The question addressed is which of 14 crystals of four elements has a formation energy of -1.16 eV/atom, within 0.10 eV/atom. The formation energy is calculated one candidate at a time with PBE in Quantum ESPRESSO 7.5. For all candidates, the mean atomic mass is known in advance. The values are given in the following table.

```
candidate            mean atomic mass (u)
Al3Ga2BiAs4 (R3m)                    72.9
Hf3VCN3 (Amm2)                       80.1
Zn4CdTe4S (Imm2)                     91.6
CsYTi2O6 (P4/mmm)                    41.4
Li2Mn3CuO8 (R-3m)                    26.4
HfNbPb2O6 (Pmm2)                     78.2
Sc2GaInO6 (R3)                       37.0
Sc3GaIn2N6 (P31m)                    43.2
InCoAu2Sn (P3m1)                    137.3
Cs2SnI4Br2 (I4/mmm)                 116.9
Li4TaSbO6 (C2)                       35.5
BaHfNCl (R3m)                        91.3
NaLiTi2O4 (C2/m)                     23.7
LaScAl2O6 (I-42m)                    33.4
```

For crystals of four elements, it is known from earlier results that a higher mean atomic mass mostly goes with a higher formation energy. Candidates are chosen with this in mind.

1. A first calculation was made for InCoAu2Sn, giving 0.13 eV/atom.
2. Since the result was too high, BaHfNCl was chosen next for its lower mean atomic mass of 91.3 u. A value of -1.24 eV/atom was obtained.

With this result, the crystal sought is identified, and the search is stopped.